## Target Young's modulus among crystals of space group R3m that contain oxygen

The question is which of 8 crystals of space group R3m that contain oxygen reaches a Young's modulus of 115 GPa, within 6 GPa. I compute the candidates one by one with PBE in the unnamed code.

For each candidate, the formation energy is available from earlier calculations:

| candidate | formation energy (eV/atom) |
|---|---|
| Cu3AgSO | -0.2367 |
| ZnGaTlO4 | -1.2703 |
| MgAlInO4 | -2.3739 |
| ZnInTlO4 | -1.1325 |
| CuAg3SO | -0.1453 |
| ZnAlTlO4 | -1.6430 |
| TiZnCO | -0.7899 |
| AlInO3 | -2.2248 |

I chose candidates with this in mind: among crystals of space group R3m that contain oxygen, earlier results show that the Young's modulus is mostly lower where the formation energy is higher.

MgAlInO4 comes first, and its Young's modulus is 174 GPa. That is too high, so I take a crystal with a higher formation energy next: ZnAlTlO4, with -1.6430 eV/atom. It gives 135 GPa. From a straight line through the last two points, the target should lie at a formation energy of about -1.2682 eV/atom. Among the remaining crystals, ZnGaTlO4 at -1.2703 eV/atom is closest. It gives 122 GPa. A straight line through the last two results puts the target at a formation energy of about -1.0696 eV/atom. Of the remaining candidates, ZnInTlO4 comes nearest (-1.1325 eV/atom), and it gives 95 GPa. The search ends here with no match. Judging by what I have computed and by the rule I followed, the formation energy should lie between -1.2703 eV/atom and -1.1325 eV/atom. Among the candidates I have not yet tried, none lies there. Of all the crystals I did compute, ZnGaTlO4 came closest, with 122 GPa.